**Finding the strain along [100] under uniaxial stress that gives ZrTa2C3 (I4/mmm) a target volume per atom**

At which strain along [100] under uniaxial stress does the volume per atom of ZrTa2C3 (I4/mmm) come to 11.642 Å³, within 0.020 Å³? Calculations with r2SCAN in VASP answer the question. A run is possible at -2.4, -1.2, 0, +1.2 and +2.4 %, and at no setting in between or beyond.

We start at +2.4 % and obtain 11.856 Å³.

The current value is too high, and stretching a crystal usually gives it more volume. The search therefore continues with 0 %, where it finds 11.707 Å³.

From a linear estimate through the last two points, the target lies near -1.0 %. We take -1.2 %, the nearest setting, and get 11.630 Å³.

The result is close enough to the target, and no further run is needed.

All runs mentioned above appear in the table below, from first to last.

| strain (%) | volume per atom (Å³) |
|---|---|
| 2.4 | 11.856 |
| 0 | 11.707 |
| -1.2 | 11.630 |